**A search of crystals of three elements for a specified bulk modulus**

We sought, among 12 crystals of three elements, a crystal with a bulk modulus of 94.10 GPa to within 8.00 GPa. Candidates were calculated one after another with vdW-DF using SIESTA 5.4.2.

Earlier calculations provide the volume per atom for all candidates, as summarised below.

```
candidate                  volume per atom (Å³)
SnPbO3 (cubic perovskite)                 14.87
KTaO3 (cubic perovskite)                  13.28
LiIn2Ir (Heusler)                         18.39
HfNbC2 (P4/mmm)                           12.22
PbZrO3 (cubic perovskite)                 15.12
LiLaAg (P-6m2)                            26.06
ZnSiN2 (R3m)                              11.16
LaZnAg (P-6m2)                            25.28
Al2PN (P3m1)                              15.81
PbTiO3 (cubic perovskite)                 12.88
TaCdO3 (cubic perovskite)                 13.29
ZrNbC2 (P4/mmm)                           12.45
```

Earlier results establish a tendency within crystals of three elements: those with a larger volume per atom mostly have a lower bulk modulus. The candidates were chosen with this in mind.

For PbZrO3, the first candidate, the calculation yields 146.46 GPa. With the value above the target, the search moved to LiIn2Ir, a crystal with a larger volume per atom (18.39 Å³), which gives 88.78 GPa. This agrees with the target of 94.10 GPa within the tolerance, so this crystal is the one sought, identified after two runs.